The aim is to establish the pressure for which the density of InNi2 (P6_3/mmc) lies within 0.050 g/cm³ of 9.343 g/cm³. To this end, runs at several settings were made with MACE-MPA-0 in MACE. Calculations can be performed only at the following settings: 0, 4, 8, 12 and 16 GPa.

The first run, at 0 GPa, gives 9.100 g/cm³.

At this stage the result is too low. It is known that pressure raises the density, and the search therefore moves to 8 GPa, where the value is 9.599 g/cm³.

According to a straight line through the last two points, the target lies at about 3.9 GPa. Of the available settings, 4 GPa is nearest. It yields 9.362 g/cm³.

It agrees with the target of 9.343 g/cm³ within the tolerance, which concludes the search.

The following table gives all runs in the order in which they were made.

| pressure (GPa) | density (g/cm³) |
|---|---|
| 0 | 9.100 |
| 8 | 9.599 |
| 4 | 9.362 |